**Finding a crystal with a target density among crystals of space group P3m1**

Here the search runs over crystals, not settings: 14 crystals of space group P3m1, each calculated in turn with PET-MAD-S 1.6 in UPET, until one has a density of 8.59 g/cm³ within 0.20 g/cm³.

Here are the candidates with their known mean atomic mass:

```
candidate   mean atomic mass (u)
Hf2GeSnC2                   95.4
AlGaBAs3                    55.4
Al5InN6                     27.8
Si5Ge6C                     49.0
Ti3Al2RuN2                  40.8
TiNbB                       50.5
Al4B2As5N                   43.2
AlIn3N4                     53.4
AgAuPdSn2                  129.7
Al5GaP2N4                   26.9
ZrTaAl2                     81.5
Cu6TeSe5                    75.3
Zr2TaSiC4                   54.9
AlIn2AsN2                   59.9
```

Earlier results show a rule for crystals of space group P3m1: if the mean atomic mass is higher, the density is mostly higher too. The choice follows this rule. The calculation for Zr2TaSiC4, the first candidate, gives 6.38 g/cm³. This lies below the target. A crystal with a higher mean atomic mass comes next, namely ZrTaAl2 (81.5 u), and the result is 7.44 g/cm³. That is too low, so the next crystal should have a higher mean atomic mass: Hf2GeSnC2, with 95.4 u. It gives 8.58 g/cm³. This crystal meets the target within the tolerance, and the search ends after three runs.